This report follows a search among 10 crystals of space group R-3. The target is a mean nearest-neighbour distance of 2.028 Å within 0.009 Å, and we calculate each candidate with TM in VASP.

We already know the mean atomic mass of all candidates, as the following table shows.

```
candidate  mean atomic mass (u)
CaGeO3                       32
CaSnO3                       41
La2MgTiO6                    45
CaTiO3                       27
La2MgHfO6                    58
La2MgSiO6                    43
CaPbO3                       59
Ni5AuSn6                    100
KTaO3                        54
La2MgGeO6                    47
```

The choice follows a trend from earlier results for crystals of space group R-3: where the mean atomic mass is higher, the mean nearest-neighbour distance is mostly larger.

First we calculate La2MgHfO6 and obtain 2.127 Å.

Too high. We therefore turn to La2MgGeO6, whose mean atomic mass is lower at 47 u, and obtain 2.025 Å.

This crystal meets the criterion, and the search closes.